Finding the right biaxial strain in the (001) plane for a target mean nearest-neighbour distance in SrTiO3 (I4/mcm)

My question here is simple: what biaxial strain in the (001) plane brings the mean nearest-neighbour distance of SrTiO3 (I4/mcm) to 2.055 Å, give or take 0.002 Å? To find out, I ran PBEsol calculations in VASP 6.6.1. I could only run the calculations at -3, -2, -1 and 0 %, so the answer has to come from those settings.

The first calculation, at 0 %, comes out at 2.088 Å. So far the value was too high. It is well established that stretching a crystal usually moves its atoms apart, so the next setting to try was -2 %, and it gave 2.065 Å. By a straight line through the last two points, the target should lie around -2.9 %. At -3 %, the nearest setting, the result is 2.055 Å. That is close enough to the target of 2.055 Å, so the search ends after three runs.